The question addressed here is which biaxial strain in the (0001) plane gives MoB2 (P6/mmm) a minimum optical phonon frequency of 312.35 cm⁻¹, to within 1.00 cm⁻¹. Runs are carried out with PBEsol in Quantum ESPRESSO 7.5. The set of permitted settings is limited to -3, -2, -1 and 0 %, and any run must use one of these.

Starting at 0 % yields 297.96 cm⁻¹. Next is -2 %, which gives 321.45 cm⁻¹. It was chosen because the first run, at an extreme of the range, gave a value below the target, so only one side of the range was left to search. A straight line through the last two runs reaches the target at about -1.2 %. The nearest available setting is -1 %, which gives 312.76 cm⁻¹. The result is within tolerance, which concludes the search.

The runs described above are listed in the table below in the order in which they were carried out.

| strain (%) | min. optical phonon at Γ (cm⁻¹) |
|---|---|
| 0 | 297.96 |
| -2 | 321.45 |
| -1 | 312.76 |